Crystals that contain hafnium screened for elastic constant C11

This section searches 9 crystals that contain hafnium for an elastic constant C11 of 237 GPa, within 9 GPa. Calculations are done individually with SIESTA, using vdW-DF-C09. Values of mean nearest-neighbour distance for each candidate, from earlier calculations, are listed below.

```
candidate              mean nearest-neighbour distance (Å)
HfCd2 (cubic Laves)                                   2.94
HfTiPb2O6 (P4/mmm)                                    2.14
HfO2 (I4_1/amd)                                       2.06
HfPtSi (half-Heusler)                                 2.62
HfCdMoO6 (P312)                                       1.99
HfNF (half-Heusler)                                   2.22
HfS2 (CdI2 type)                                      2.54
HfZn2 (cubic Laves)                                   2.70
HfSeS (P-3m1)                                         2.61
```

In earlier results for crystals that contain hafnium, mean nearest-neighbour distance and elastic constant C11 mostly change in opposite directions. Candidates are chosen accordingly.

First run: HfNF, with an elastic constant C11 of 450 GPa.

The result exceeds the target. The next candidate has a larger mean nearest-neighbour distance: HfCd2 (2.94 Å), which gives 179 GPa.

The linear estimate is a mean nearest-neighbour distance of about 2.79 Å. Among the candidates not yet calculated, HfZn2 is closest with 2.70 Å. It gives 232 GPa.

This crystal is the one sought, and the search ends.